# Searching among crystals that contain germanium for a target minimum direct gap

Using r2SCAN in VASP 6.6.1, we calculate the minimum direct gap of 9 crystals that contain germanium one at a time until one comes to 5.2 eV, within 0.1 eV. The following table collects the mean nearest-neighbour distance of the candidates, as found in earlier calculations.

| candidate | structure | mean nearest-neighbour distance (Å) |
|---|---|---|
| KGeI3 | R3m | 2.939 |
| SiGe3O8 | P2/m | 1.835 |
| GeTe | rock salt | 2.986 |
| Hf2NiPtGe2 | P-4m2 | 2.555 |
| Si5Ge5Sn2 | Cm | 2.444 |
| Ge3Te2Se | C2/m | 2.884 |
| HfSiGeO6 | P2 | 1.689 |
| Zn4Si3GeN8 | P1 | 1.821 |
| WSiGeO6 | P2 | 1.689 |

Earlier results for crystals that contain germanium show that those with a larger mean nearest-neighbour distance mostly have a smaller minimum direct gap. This guides the choice of the next candidate.

We start with Ge3Te2Se, whose minimum direct gap comes out as 0.2 eV. The value is below the target, so we turn to a crystal with a smaller mean nearest-neighbour distance. For HfSiGeO6, at 1.689 Å, the result is 5.2 eV. This result is within the tolerance of the target value, so the search stops, having needed two runs.